### Screening crystals that contain selenium for a specified formation energy

The question was which of 10 crystals that contain selenium has a formation energy of -0.1814 eV/atom, within 0.0300 eV/atom. The formation energy was calculated with SevenNet-0+D3(BJ) in SevenNet, for one candidate at a time.

The table below gives the volume per atom for each candidate, as obtained in earlier calculations.

```
candidate,volume per atom (Å³)
GaSe (P-6m2),24.8
HgSnSe2 (R3m),29.4
Mo4TeSe7 (Pm),20.7
Zn2Cd2SeS3 (R3m),23.0
MnCdSe2 (R3m),26.8
MoSeS (R3m),18.5
P2Se3 (P2_1/c),24.2
Bi2Sb2Te3Se3 (Cm),29.8
Sb2As2Te5Se (R3m),28.3
Zn7Se3S4 (R3m),20.8
```

Among crystals that contain selenium, earlier results indicate that the formation energy is mostly higher where the volume per atom is larger. This served as a guide in the search. The first calculation was done for Mo4TeSe7 and gave a formation energy of -0.6896 eV/atom. Too low a result was obtained, and the next candidate, MnCdSe2, was picked for its larger volume per atom of 26.8 Å³. Its result is -0.4803 eV/atom. To bring the result up, HgSnSe2 was taken next, as its volume per atom of 29.4 Å³ is larger. It gave -0.2015 eV/atom. This crystal is therefore the one that was looked for, and the search was ended there.